**Memo: which of the crystals that contain oxygen meets the wanted transverse speed of sound**

This memo covers a search through 11 crystals that contain oxygen for a transverse speed of sound of 2.167 km/s, with a tolerance of 0.090 km/s. I run MACE-MPA-0 calculations in MACE on one candidate at a time.

Earlier calculations give the volume per atom for each candidate, as follows.

| candidate | structure | volume per atom (Å³) |
|---|---|---|
| Mg2ZnCdS2O2 | Pm | 17.7 |
| GaFe3O6 | R3 | 10.6 |
| ZrTeO | P2_13 | 17.8 |
| EuHfSO2 | P4/mmm | 17.3 |
| CaSiO3 | cubic perovskite | 9.4 |
| NaLi2C3N3O3 | Cm | 13.2 |
| HfGeO4 | Fmmm | 26.5 |
| La4S5O | Cm | 25.8 |
| Re3MoO12 | Im-3m | 13.8 |
| ZrHf2VO8 | C2/m | 10.7 |
| Cd2SeSO8 | C2/m | 14.6 |

Earlier results for crystals that contain oxygen show that those with a larger volume per atom mostly have a lower transverse speed of sound. This relation guides the choice among the candidates. First run: HfGeO4, giving 1.861 km/s. Since the result is below the target, I picked a crystal with a smaller volume per atom: La4S5O, at 25.8 Å³. It gives 2.130 km/s. That settles it: La4S5O gives 2.130 km/s, which meets the target. Total: two runs.